**Tuning the mean nearest-neighbour distance of HfPdSi (Pnma) through the pressure**

Here is our question. At which pressure does the mean nearest-neighbour distance of HfPdSi (Pnma) reach 2.55 Å, within 0.01 Å? We answer it with PBE calculations in the unnamed plane-wave code. Keep in mind that only a few settings are available. They are 0, 5, 10 and 15 GPa.

At 0 GPa, the first calculation yields 2.58 Å. The current value is too high. Here the physics helps, since pressure usually brings the atoms closer together. The next setting is therefore 10 GPa. It gives 2.53 Å. Draw a straight line through the last two runs. It reaches the target at about 6.0 GPa. The nearest available setting is 5 GPa, which gives 2.55 Å. That is what we wanted. The target of 2.55 Å is reached within the tolerance, and the search ends after three runs.